## Screening crystals of four elements for a target band gap

The search covers 15 crystals of four elements, with the goal of a band gap of 2.216 eV within 0.100 eV. One candidate at a time is calculated with MS2, run in GPAW. All crystals were first relaxed with PBEsol, and the calculations were then performed on the relaxed structures.

For all candidates, the mean atomic mass is known in advance, as shown below.

| candidate | structure | mean atomic mass (u) |
|---|---|---|
| LuNi2B2C | I4/mmm | 54.33 |
| AlGa2InAs4 | Pm | 72.62 |
| InCuSeS | P3m1 | 72.35 |
| ZrVSiGe | Pmm2 | 60.72 |
| AlGaAsP | Pmm2 | 50.65 |
| SrZr2SnO6 | P4/mmm | 48.48 |
| MgZnHgSe3 | Cm | 87.86 |
| CoNiSi2Ge2 | R-3m | 53.18 |
| CdHgTeSe | R3m | 129.89 |
| GeSnTeS | R3m | 87.75 |
| Li2Mg2AsP | P-4m2 | 28.06 |
| BaAl2Si2O8 | P-3 | 28.88 |
| HfSi2SnO8 | I-4m2 | 40.11 |
| MgPbSeS | R3m | 85.63 |
| Li2TaNbO6 | Fm-3m | 38.37 |

Earlier results for crystals of four elements show that those with a higher mean atomic mass mostly have a smaller band gap. This trend guides the choice of the next candidate.

For InCuSeS, the first candidate, the result is 0.000 eV. The value is below the target. The next candidate therefore has a lower mean atomic mass: Li2TaNbO6, at 38.37 u, gives 2.254 eV. With a result of 2.254 eV, Li2TaNbO6 meets the target of 2.216 eV. The search took two runs.